The question is which of 9 crystals of space group P6_3/mmc has a longitudinal speed of sound of 6.4 km/s, within 0.2 km/s. The longitudinal speed of sound is calculated for one candidate at a time with MACE-MPA-0 in MACE.

Below, the candidates are listed with their mean nearest-neighbour distance, taken from earlier calculations.

| candidate | mean nearest-neighbour distance (Å) |
|---|---|
| Li2MgPb | 2.85 |
| YGaO3 | 2.00 |
| Nb4Al3C6 | 2.11 |
| Si | 2.37 |
| KBa3Ru2O9 | 2.17 |
| Cu3Sn | 2.64 |
| Zr2SeC | 2.46 |
| ScZnTl | 2.83 |
| ZrMoN2 | 2.21 |

The choice is guided by earlier results for crystals of space group P6_3/mmc. In these, crystals with a larger mean nearest-neighbour distance mostly have a lower longitudinal speed of sound. First candidate: ZrMoN2, with a longitudinal speed of sound of 7.9 km/s. Above target. The next choice is Zr2SeC, with a larger mean nearest-neighbour distance of 2.46 Å, giving 6.3 km/s. So this is the crystal that fits the target of 6.4 km/s. The search ends after two runs.